We calculate the minimum direct gap of 12 crystals of space group P3m1 one by one with r2SCAN in VASP 6.6.1 until one lands within 0.100 eV of 0.948 eV.

Earlier calculations give the formation energy of each candidate, as listed below.

```
candidate	formation energy (eV/atom)
Mg6TeSe3S2	-1.4341
Mg3Se2S	-1.5223
CdPbTeSe	-0.4789
Cd5HgS6	-0.6959
NaAgF2	-2.0725
SrHfS3	-1.8378
GaB2N3	-0.7332
Cd6Te3Se2S	-0.6347
AlB3P2N2	-0.5460
Mg4SiSnO8	-2.6839
ZnCd3S4	-0.8162
ZnCd2HgTe4	-0.4488
```

Within crystals of space group P3m1, a higher formation energy mostly means a smaller minimum direct gap, as earlier results show. This trend steers the selection.

The first candidate is Mg6TeSe3S2, with a minimum direct gap of 1.976 eV. Above target. Next comes Cd5HgS6, with a higher formation energy (-0.6959 eV/atom), and the result is 1.047 eV. That result matches the target within the tolerance, and this crystal is the one the search looks for.